Matching a wanted mean nearest-neighbour distance within crystals of space group P-6m2 that contain nickel

The task is to find a mean nearest-neighbour distance of 2.540 Å, within 0.008 Å, among 11 crystals of space group P-6m2 that contain nickel. Candidates are calculated one at a time using MACE-MPA-0 in MACE 0.3.16.

The mean atomic masses of the candidates, known in advance, are:

```
candidate	mean atomic mass (u)
Ni2AsP	55.8
In2Ni3Pd	85.4
Ni3CuSn2	79.5
LaNi4Au	95.1
FeNi2Pt	92.1
AlNi3Bi	82.4
BaSrNi2S6	53.5
Ni7Sn4	80.5
LaZnNi4	73.2
Ni4WMo3	88.3
Ni4SiGe	55.9
```

Earlier results for crystals of space group P-6m2 that contain nickel show that those with a higher mean atomic mass mostly have a larger mean nearest-neighbour distance. This guides the choice of candidates.

The first result, for Ni4WMo3, is 2.629 Å. Since the value is above the target, we turn to Ni3CuSn2, with a lower mean atomic mass of 79.5 u. It returns 2.550 Å. The result exceeds the target. We move to a lower mean atomic mass and take Ni4SiGe (55.9 u), which yields 2.347 Å. Since the value is below the target, we turn to LaZnNi4, with a higher mean atomic mass of 73.2 u. It returns 2.544 Å. With this, the crystal that was looked for is found.